The aim is to find which of 12 crystals of the NiAs type has a Fermi velocity of 7.79 ×10⁵ m/s, within 0.30 ×10⁵ m/s. The Fermi velocity is calculated for one candidate at a time with LDA in Quantum ESPRESSO.

The table below lists the mean nearest-neighbour distance of each candidate as obtained in earlier calculations.

| candidate | mean nearest-neighbour distance (Å) |
|---|---|
| MoP | 2.4292 |
| NbN | 2.1814 |
| NiSe | 2.4417 |
| CdAu | 2.7298 |
| TaC | 2.2488 |
| GaP | 2.5341 |
| FeSb | 2.5153 |
| AuSn | 2.7899 |
| GaSi | 2.5885 |
| RhAs | 2.5066 |
| CrP | 2.2836 |
| CoSi | 2.2753 |

Earlier results for crystals of the NiAs type show that a larger mean nearest-neighbour distance mostly goes with a higher Fermi velocity. This tendency guided the choice of candidates.

CrP is calculated first and gives 3.62 ×10⁵ m/s.

To raise the result, a candidate with a larger mean nearest-neighbour distance is selected: FeSb (2.5153 Å), giving 3.37 ×10⁵ m/s.

The result for FeSb moved away from the target, contrary to the rule of thumb, so the mean nearest-neighbour distance does not alone determine the outcome. The search continues. To raise the result, a candidate with a larger mean nearest-neighbour distance is selected: AuSn (2.7899 Å), giving 11.43 ×10⁵ m/s.

By a straight line through the last two points, the target corresponds to a mean nearest-neighbour distance of about 2.6659 Å. CdAu, with 2.7298 Å, is the closest of the remaining crystals and gives 11.16 ×10⁵ m/s.

The value exceeds the target. The next candidate therefore has a smaller mean nearest-neighbour distance: GaP, at 2.5341 Å, which gives 7.76 ×10⁵ m/s.

Its value lies within the tolerance, and it is thus the crystal sought.